# Which of the crystals that contain chlorine has the target density?

Using PBE in VASP, we go through 12 crystals that contain chlorine one by one, looking for a density of 2.34 g/cm³ within 0.20 g/cm³.

The mean atomic mass of each candidate is known beforehand and is shown below.

```
candidate,mean atomic mass (u)
Hg2BiCl (R3m),161.4
CsCdI2Cl (Pmmm),106.9
Li6CuCl8 (Fm-3m),25.9
LiCuCl2 (R-3m),35.3
NaLiCl2 (R-3m),25.2
Sn2Pb2P2BrCl (P2/m),103.6
Cs2PtI3Cl3 (R3m),105.3
Rb2MoCl6 (Fm-3m),53.3
LuBi2ClO4 (P4/mmm),86.5
AlCl3 (P321),33.3
Cs7RbPb2Cl12 (R32),84.3
BaHfCCl (R3m),90.8
```

In earlier results for crystals that contain chlorine, the ones whose mean atomic mass is higher mostly have a density that is higher, so the mean atomic mass is a useful guide here.

The first candidate is LiCuCl2, and its density comes out as 3.43 g/cm³. Being too high, this points towards a lower mean atomic mass. The candidate NaLiCl2, with a mean atomic mass of 25.2 u, gives 2.10 g/cm³. The linear estimate from the last two results is a mean atomic mass of about 27.0 u. We take Li6CuCl8, at 25.9 u the nearest one left, and get 2.38 g/cm³. With that, the crystal we were after is found, after three runs.